## Finding the shear strain between [110] and [001] that gives BaZrO3 (cubic perovskite) a desired mean nearest-neighbour distance

Calculations with PBEsol in VASP are used to determine the shear strain between [110] and [001] at which BaZrO3 (cubic perovskite) reaches a mean nearest-neighbour distance of 2.261 Å, allowing a deviation of 0.001 Å. Calculations are available only at 0, +1.5, +3 and +4.5 %, so the answer can be given only in terms of these settings.

The first run, at +4.5 %, gives 2.255 Å.

The opening run used a setting at the limit of the range, and its value turned out to be too low. This left only one side of the range open, so the search moved on to +1.5 %, where the value was 2.261 Å. Since this agrees with the target of 2.261 Å within the tolerance, no further runs are needed.